Share of Sc replaced by Zr needed for a target formation energy in Sc6GaTe2 (P-62m)

At which share of Sc replaced by Zr does the formation energy of Sc6GaTe2 (P-62m) reach -0.632 eV/atom, within 0.004 eV/atom? Calculations with PET-OMat-S in UPET answer this. The data set covers 0, 16.7, 66.7, 83.3 and 100 % and no other settings.

The first run, at 83.3 %, gives -0.621 eV/atom. The result is above the target. A second run at 66.7 % shows the direction. It gives -0.631 eV/atom. This is close enough to -0.632 eV/atom. The search is complete.